The goal is a c-axis phonon-limited hole mobility at 300 K of 322 cm²/(V s), within 10 cm²/(V s). The candidates are 13 crystals of three elements. We calculate them one after the other with r2SCAN, using VASP 6.6.1. The mobility also draws on other calculations: HSE06 bands from VASP, and GGA electron–phonon couplings from Quantum ESPRESSO.

For each candidate, the band gap is known from earlier work. Here are the values.

```
candidate  structure  band gap (eV)
Ba2AuN           R3m            1.0
ZnBeS2         I-42d            3.6
BSi2As         I-42d            0.3
ZrTeO         P4/nmm            0.9
ScAlN2        P4/nmm            0.6
ZrSeO         P4/nmm            1.0
AlIn2Sb3        P3m1            0.5
InAlN2         I-42d            1.8
Hf2N2O        I4/mmm            2.4
InBN2          P-4m2            1.1
Ca2TeS          R-3m            1.8
AlInAs2        I-42d            1.3
Zn3Se2S         P3m1            1.9
```

Among crystals of three elements, the c-axis phonon-limited hole mobility at 300 K is mostly lower where the band gap is larger. This is known from earlier results. We choose candidates with it in mind.

For ZrSeO, the first candidate, the c-axis phonon-limited hole mobility at 300 K is 104 cm²/(V s).

Too low. We move to a smaller band gap and choose BSi2As, whose band gap is 0.3 eV. The result is 911 cm²/(V s).

From the last two points, a straight line suggests a band gap near 0.8 eV. We take ZrTeO, which has 0.9 eV. The result is 53 cm²/(V s).

A straight line through the last two results puts the target at a band gap of about 0.7 eV. Of the crystals left, ScAlN2 comes nearest, with 0.6 eV. It gives 103 cm²/(V s).

The value is below the target. So the next crystal should have a smaller band gap. AlIn2Sb3 has 0.5 eV, and it gives 328 cm²/(V s).

The search ends here, after five runs. This is the crystal we looked for.